The surface energy of films with (001) faces and the closest match to a target

Among 9 films with (001) faces, which one reaches a surface energy of 1.385 J/m² within 0.040 J/m²? PBE+D3(BJ) calculations in CP2K test one candidate at a time. Earlier calculations give the mean nearest-neighbour distance of each candidate:

| candidate | crystal structure | film | mean nearest-neighbour distance (Å) |
|---|---|---|---|
| GeSnO4(001) | P-42_1m | 12.2 Å | 1.9571 |
| CaSi(001) | Cmcm | 9.7 Å | 2.7378 |
| MgO(001) | rock salt | 4.2 Å | 2.1248 |
| SrS(001) | rock salt | 12.0 Å | 2.9832 |
| LaAs(001) | rock salt | 9.3 Å | 3.0298 |
| AlInO3(001) | C2/m | 11.7 Å | 1.8423 |
| TeO2(001) | P4_32_12 | 5.6 Å | 1.9571 |
| CsGaS2(001) | C2/c | 8.3 Å | 2.5542 |
| SrCuO2(001) | Cmcm | 5.9 Å | 2.0469 |

The search is guided by a trend seen in earlier results for films with (001) faces: where the mean nearest-neighbour distance is larger, the surface energy is mostly lower. The search starts with LaAs(001), which gives 0.840 J/m². Too low, so the search moves to a smaller mean nearest-neighbour distance. The choice is CsGaS2(001), with 2.5542 Å, which gives 0.507 J/m². The rule of thumb fails for CsGaS2(001), whose result moved away from the target. The mean nearest-neighbour distance does not settle the matter alone. To raise the result, a crystal with a smaller mean nearest-neighbour distance is taken: GeSnO4(001) (1.9571 Å). Its result is 2.408 J/m². The result is too high. A crystal with a larger mean nearest-neighbour distance follows, MgO(001) at 2.1248 Å, and gives 1.391 J/m². This crystal meets the target of 1.385 J/m² within the tolerance and is the one that was looked for.